Finding the pressure at which BiSb3Te4Se2 (Imm2) has a desired lattice parameter c

Using VASP 6.6.1 with PBEsol, we searched for the pressure that brought the lattice parameter c of BiSb3Te4Se2 (Imm2) to 22.0175 Å, within a tolerance of 0.0050 Å. Only the settings 0, 0.5, 1 and 1.5 GPa were available for the calculations.

At 0 GPa, the initial run resulted in 22.0431 Å. The value obtained so far was too high. Since pressure usually shortens the lattice parameters, the search moved to 1 GPa, which gave 21.9642 Å. Drawing a straight line through the last two points gave an estimate of about 0.32 GPa. The nearest available setting was 0.5 GPa, which gave 22.0146 Å. With this value within the tolerance, the search ended.